For 8 crystals that contain gallium, the task is to find one whose Young's modulus equals 255.83 GPa within 8.00 GPa, by calculating the Young's modulus of single candidates in UPET with PET-OMAD-S.

The volume per atom of each candidate is known from earlier calculations and is listed below.

```
candidate	structure	volume per atom (Å³)
Ga2In5Sb7	R3m	32.9
YAl2GaN4	C2/m	10.1
GaAg2BSeS3	P1	18.9
YSc2AlGaIn3N8	Cm	11.5
GaInN2	P3m1	13.4
Ga3Sb2P	Imm2	25.3
AlGaRu2	Heusler	13.2
GaIn5As2P4	P1	25.3
```

For crystals that contain gallium, earlier results indicate that the Young's modulus is mostly lower where the volume per atom is larger. The candidates are chosen on this basis.

Starting with GaIn5As2P4, a value of 76.54 GPa was obtained. To bring the value up, the next pick had a smaller volume per atom. It was YAl2GaN4, whose volume per atom was 10.1 Å³, and the result was 303.55 GPa. A straight line through the last two results put the target at a volume per atom of about 13.3 Å³. Of the remaining candidates, GaInN2 came nearest (13.4 Å³) and gave 174.03 GPa. Joining the last two results by a straight line, the target corresponds to a volume per atom of approximately 11.3 Å³. The calculation for YSc2AlGaIn3N8, the nearest remaining candidate at 11.5 Å³, gave 256.67 GPa. With this result inside the tolerance, the search among the crystals was concluded after four runs.